## Crystals of space group P1: locating a target volume per atom

Given 11 crystals of space group P1, we look for one whose volume per atom equals 12.274 Å³ within 0.500 Å³, calculating candidates one by one with WC in SIESTA 5.4.2. For all candidates, the mean atomic mass is available beforehand:

| candidate | mean atomic mass (u) |
|---|---|
| ZrTiSi2N4O2 | 28 |
| Zr3HfO8 | 48 |
| ZrHf3Se8 | 105 |
| Zr3HfSe8 | 90 |
| Ba4Se3S5 | 79 |
| TaNbGeSe | 106 |
| ZnCd2HgS4 | 77 |
| MgHgSi2S5O | 46 |
| KNaGa2O4 | 33 |
| Li3AlGa2S3O3 | 28 |
| Li3AlGa2SO5 | 25 |

Earlier results for crystals of space group P1 show that those with a higher mean atomic mass mostly have a larger volume per atom. This guides the choice of the next candidate.

For Zr3HfSe8, the first candidate, the calculation gives 22.478 Å³.

The value exceeds the target, so the choice moves to a lower mean atomic mass. MgHgSi2S5O (46 u) gives 17.493 Å³.

The result exceeds the target. We therefore choose Li3AlGa2SO5, whose mean atomic mass is lower (25 u), and obtain 9.954 Å³.

From the last two results, a linear estimate gives a mean atomic mass of roughly 31 u. Among the candidates left, KNaGa2O4 is nearest with 33 u. The result is 11.485 Å³.

Result: no crystal found. The target was 12.274 Å³, and by the guiding rule the mean atomic mass of a suitable crystal should lie between 33 u and 46 u. None of the candidates not yet tried has mean atomic mass in this interval. The nearest value obtained was 11.485 Å³, for KNaGa2O4.